### Identification of a crystal with a specified effective hole mass among crystals that contain vanadium

The aim is to identify which of 13 crystals that contain vanadium has an effective hole mass of 1.44 mₑ within 0.10 mₑ. Candidates are calculated one after another with r2SCAN in VASP. The minimum direct gap of each candidate, known from earlier calculations, is listed below.

| candidate | minimum direct gap (eV) |
|---|---|
| Rb2LiVS4 (Fddd) | 1.9 |
| K2LiVS4 (Fddd) | 1.8 |
| Li2NbVO6 (P4/m) | 1.2 |
| MgV2O6 (C2/m) | 3.1 |
| V2O5 (P2_1/c) | 1.9 |
| VCu3Se4 (P-43m) | 1.3 |
| NbVAg2O6 (Fm-3m) | 0.6 |
| VAg3O4 (I-42m) | 1.1 |
| VAgO3 (Fd-3m) | 1.3 |
| VBiSe4 (Cmcm) | 0.7 |
| V2Cd2O7 (C2/m) | 3.0 |
| ScV2GaO8 (P-1) | 2.5 |
| VAlO4 (Cmcm) | 3.5 |

For crystals that contain vanadium, it is known from earlier results that a larger minimum direct gap is mostly accompanied by a larger effective hole mass. This trend is used to select the next candidate. The first candidate is Li2NbVO6, for which an effective hole mass of 1.77 mₑ is obtained. The last result exceeds the target. A candidate with a smaller minimum direct gap is therefore calculated: VBiSe4 (0.7 eV), which yields 1.01 mₑ. From the last two results, a linear estimate points to a minimum direct gap of roughly 1.0 eV. Among those left, VAg3O4 is closest with 1.1 eV. It returns 1.51 mₑ. The search ends here, since this crystal reaches the target of 1.44 mₑ within the tolerance after three runs.